At which biaxial strain in the (111) plane does the volume per atom of Al3In (Cu3Au type) come to 18.9 Å³, within 0.1 Å³? Calculations with PBE in the unnamed code are used to answer this. Runs are possible at -1.5, -0.75, 0, +0.75 and +1.5 % only, so the answer has to be one of these settings.

The search begins at 0 %, with a result of 19.2 Å³. It is known that stretching a crystal usually gives it more volume. With the current value too high, this points to -0.75 %, and the result there is 19.1 Å³.

According to a straight line through the two latest runs, the target should be met near -2.25 %. The nearest setting, -1.5 %, gives 18.9 Å³. That result lies close enough to 18.9 Å³, so no further run is needed.

For reference, each run described above appears in the following table, in order of execution.

| strain (%) | volume per atom (Å³) |
|---|---|
| 0 | 19.2 |
| -0.75 | 19.1 |
| -1.5 | 18.9 |